The question addressed here is which of 13 crystals that contain bismuth has an effective hole mass of 0.42 mₑ, within 0.06 mₑ. The effective hole mass is calculated with LDA in GPAW, one candidate at a time. For each candidate, the band gap has been obtained in earlier calculations. These values are as follows.

| candidate | band gap (eV) |
|---|---|
| ScAlBi2O6 (R3) | 2.95 |
| GaBiTeO6 (P312) | 2.36 |
| BiSbTe2S (R3m) | 0.36 |
| BiAsTeSe2 (R3m) | 0.30 |
| CsBiS2 (R-3m) | 1.17 |
| Cs2RbBiF6 (Fm-3m) | 4.46 |
| ScNbCo2Bi2 (R3m) | 0.88 |
| Cs2NaBiF6 (Fm-3m) | 4.85 |
| Sr2TaBiO6 (I4/m) | 2.48 |
| NaLi2Bi (Heusler) | 0.35 |
| BiTeF (P6_3mc) | 0.75 |
| TiPbBi2O6 (R3) | 1.87 |
| Cs2InBiF6 (Fm-3m) | 1.42 |

Within crystals that contain bismuth, earlier results show a larger effective hole mass mostly accompanying a larger band gap, which guides the selection.

Starting with TiPbBi2O6, the calculation gives an effective hole mass of 0.87 mₑ.

Since the value is too high, a candidate with a smaller band gap follows, namely CsBiS2 with 1.17 eV. The calculation gives 0.65 mₑ.

A straight line through the last two results puts the target at a band gap of about 0.44 eV. Of the remaining candidates, BiSbTe2S comes nearest (0.36 eV), and it gives 0.12 mₑ.

A straight line through the last two results puts the target at a band gap of about 0.82 eV. Of those left, ScNbCo2Bi2 comes nearest (0.88 eV), and it gives 1.06 mₑ.

This is too high, so a crystal with a smaller band gap is taken next: BiTeF, whose band gap is 0.75 eV. It gives 0.37 mₑ.

The search is complete, since this crystal meets the target, 0.42 mₑ.